## Which biaxial strain in the (001) plane brings the volume per atom of CdCu2SnTe4 (I-42m) to a set value?

You vary the biaxial strain in the (001) plane for CdCu2SnTe4 (I-42m) until its volume per atom comes to 29.64 Å³ within 0.05 Å³. The calculations run in VASP with PBEsol. You can run the calculation only at -1.2, 0, +1.2 and +2.4 %.

A first calculation at 0 % gives 29.50 Å³.

So far the result is too low. We know that stretching a crystal usually gives it more volume. This tells us which side to search, and the next run uses +1.2 %, which gives 29.74 Å³.

The target of 29.64 Å³ lies between the results for 0 % and +1.2 %, which are neighbours among the available settings. Neither result falls within the tolerance, so the search ends without a match. The closest is +1.2 % with 29.74 Å³, and linear interpolation puts the target at about +0.7 %.